Share of Zr replaced by Ta as a control on the lattice parameter c of Zr3HfO8 (I-42m)

Goal: a lattice parameter c of 10.0577 Å for Zr3HfO8 (I-42m), within 0.0300 Å, by choice of share of Zr replaced by Ta. The runs are done with MACE-MPA-0 in MACE. The choice of settings is limited to 0, 33.3, 66.7 and 100 %.

Starting at 0 % gives 10.6007 Å.

The first result, taken at an end of the range, was too high. This leaves only one direction open. Running with 33.3 % gives 10.4824 Å.

The last step went the right way but not far enough. The next run, at 66.7 %, gives 10.4725 Å.

Still on the same side of the target, we go on to 100 %. This gives 10.0493 Å.

The value is close enough to the target, so the search ends after four runs.